The target was a shortest interatomic distance of 2.106 Å, within 0.001 Å, for W2C (P-3m1), to be reached by choosing the pressure. The calculations were done with r2SCAN+rVV10 in the unnamed plane-wave code. Runs were possible only at -2, -1, 0, 3 and 7 GPa.

A first run was made at 0 GPa, giving 2.117 Å. The last value was too high. The next setting, 3 GPa, was taken from the side indicated by the fact that pressure usually brings the atoms closer together, and the run gave 2.112 Å.

From the last two runs, a linear estimate placed the target near 6.6 GPa. The closest setting that could be used was 7 GPa, where the value was 2.106 Å. This met the target within the tolerance. In all, three runs were made.